Goal: an electron affinity of 2.75 eV, within 0.07 eV. Candidates: 13 films with (11-20) faces. Method: PBE0@PBE in GPAW 26.7.0, one candidate per run. The geometries used here were relaxed with another method, PBEsol.

The band gap of every candidate is known from earlier calculations. Here they are.

| candidate | crystal structure | film | band gap (eV) |
|---|---|---|---|
| Li4PCl(11-20) | R-3m | 8.4 Å | 2.8 |
| Al2Ga5In3N10(11-20) | – | 8 Å, Al at the surface | 2.9 |
| Be2CdHgS4(11-20) | P3m1 | 7.5 Å | 3.5 |
| GeTe(11-20) | R3m | 4.2 Å | 1.4 |
| Mg3P2(11-20) | P-3m1 | 8.3 Å | 2.3 |
| AlAs(11-20) | wurtzite | 12.0 Å | 2.9 |
| CsKBr2(11-20) | – | 7 Å, Cs at the surface | 5.7 |
| CsK3Tl2Br6(11-20) | – | 7 Å, Tl at the surface | 5.1 |
| AlIn2Sb3(11-20) | P3m1 | 9.1 Å | 1.9 |
| Ga5In3As2N10(11-20) | – | 8 Å, As at the surface | 2.8 |
| MgZnO2(11-20) | P3m1 | 9.8 Å | 4.6 |
| AlBN2(11-20) | – | 7 Å, Al at the surface | 4.4 |
| TlBiS2(11-20) | R-3m | 8.2 Å | 2.7 |

We choose by band gap. For films with (11-20) faces, a larger band gap has mostly gone with a smaller electron affinity. The calculation for Mg3P2(11-20) comes first. It gives an electron affinity of 2.84 eV. Above the target. The next candidate, TlBiS2(11-20), has a larger band gap of 2.7 eV. It gives 2.78 eV. So this is the crystal we wanted. It meets 2.75 eV.